Suppose we want a crystal with a minimum direct gap of 2.839 eV, give or take 0.100 eV, among 13 crystals that contain zinc. We calculate the minimum direct gap of the candidates one by one with HSE06, using the unnamed plane-wave code. Keep in mind that a different method, PBE, was used to relax the crystal structures before these calculations were done.

The mean atomic mass is already known for every candidate and is listed in the table below.

| candidate | mean atomic mass (u) |
|---|---|
| ZnS (R3m) | 49 |
| Mg3ZnHg2Te6 (P3m1) | 109 |
| BaZnSeO (Pm) | 74 |
| Zn6CdO7 (C2/m) | 44 |
| Mg2ZnGeO4 (R3m) | 31 |
| Mg6ZnS7 (R-3m) | 31 |
| ZnO (P6_3mc) | 41 |
| ZnSiO3 (Pmn2_1) | 28 |
| ZnSnBi2O6 (Cm) | 70 |
| CaZn4CdO6 (Cm) | 43 |
| Zn2TeSe (P3m1) | 84 |
| ZnHgO2 (P3m1) | 74 |
| Mg3Zn4CdO8 (Pm) | 36 |

For crystals that contain zinc, earlier results show that the mean atomic mass and the minimum direct gap mostly move in opposite directions, so that a higher mean atomic mass goes with a smaller minimum direct gap. We used this trend to pick the next candidate.

The calculation for Mg6ZnS7, the first candidate, gives 3.333 eV.

This is too high, so we next take a crystal with a higher mean atomic mass: ZnO, whose mean atomic mass is 41 u. It gives 2.349 eV.

If the result changes linearly with the mean atomic mass through the last two points, the target lies at about 36 u. We therefore take Mg3Zn4CdO8, whose mean atomic mass of 36 u is the closest left, and get 2.821 eV.

So this is the crystal that was sought, and the search ends at this point.